# Minimum direct gap of In2Ge2O7 (Fd-3m) as a function of biaxial strain in the (110) plane

This record follows a search for the biaxial strain in the (110) plane that brings the minimum direct gap of In2Ge2O7 (Fd-3m) to 2.165 eV, within 0.009 eV. All runs used r2SCAN in the unnamed code. Calculations are available only at the following settings: -1, -0.5, 0, +0.5 and +1 %.

A first calculation at 0 % yields 2.131 eV. That is too low, and one run alone does not show which way to go, so a second run is made at −1 %. It gives 2.187 eV. From a linear estimate based on the last two runs, the target should lie at about −0.61 %. Running at −0.5 %, the closest available setting, gives 2.159 eV. That is close enough to the target of 2.165 eV, and the search ends after three runs.

For reference, all of these runs are collected in the following table, in the order they were carried out.

```
strain (%)  minimum direct gap (eV)
0                             2.131
−1                            2.187
−0.5                          2.159
```